The aim is to find the pressure at which Si4SnC5 (R3m) has a density of 4.26 g/cm³, within 0.01 g/cm³. The density is calculated with r2SCAN in the unnamed code. The available settings are limited to 0, 3, 6, 9 and 12 GPa.

The first run, at 0 GPa, gives 4.23 g/cm³. So far the value is too low. The next setting, 6 GPa, is chosen on the side indicated by the fact that pressure raises the density, and it gives 4.35 g/cm³. The target lies between the results at 0 GPa and 6 GPa, so the next run is at 3 GPa, between the two. It gives 4.30 g/cm³. The results for 0 GPa and 3 GPa, two neighbouring settings, lie on either side of 4.26 g/cm³ and both miss the tolerance. The best available setting is 0 GPa, giving 4.23 g/cm³. By linear interpolation, the target corresponds to approximately 1.3 GPa.